The question is at which biaxial strain in the (111) plane the minimum direct gap of Mg3NF3 (Pm-3m) reaches 3.79 eV, within 0.02 eV. I answered it with calculations using PBEsol in Elk 10.4.9. As for the grid, it covers -1.2, 0, +1.2 and +2.4 % and nothing in between, since no other settings could be run.

A first run at 0 % yields 3.72 eV.

That is too low, and one run doesn't show which way to go, so the second run is at -1.2 %. It gives 3.79 eV.

Close enough: the result is within tolerance, and two runs were needed in total.